**Finding the biaxial strain in the (0001) plane at which SiC (R3m) reaches a target volume per atom**

In this exercise, we look for the biaxial strain in the (0001) plane at which SiC (R3m) has a volume per atom of 10.240 Å³, to within 0.040 Å³. The calculations use revTPSS in VASP. The settings you can choose from are -1.2, 0, +1.2 and +2.4 %, and nothing in between can be run.

At +1.2 %, the first calculation gives 10.554 Å³.

The current value is too high. We know that stretching a crystal usually gives it more volume. That points to 0 % as the next setting, and it gives 10.330 Å³.

The result moved the right way without reaching the target. A run further on, at -1.2 %, gives 10.109 Å³.

Between -1.2 % and 0 % there is no other setting to try, and the target of 10.240 Å³ falls between their results. Neither result is within the tolerance. We report 0 % as the closest, with 10.330 Å³, and note that a straight line between the two results crosses 10.240 Å³ at about -0.5 %.